Sought: the biaxial strain in the (100) plane that brings the minimum direct gap of Ga5In2As7 (Cm) to 0.58 eV, within 0.02 eV. Each run uses r2SCAN in VASP. The choice is limited to -2.4, -1.2, 0, +1.2 and +2.4 %, since calculations are possible at these settings and at no others.

First, 0 %: the run gives 0.51 eV. Too low, but the direction is not yet clear from a single run. A second run at +2.4 % gives 0.24 eV.

The step took the result further from the target, so the search turns to −1.2 %. It gives 0.57 eV. Since the result is within the tolerance, the search ends.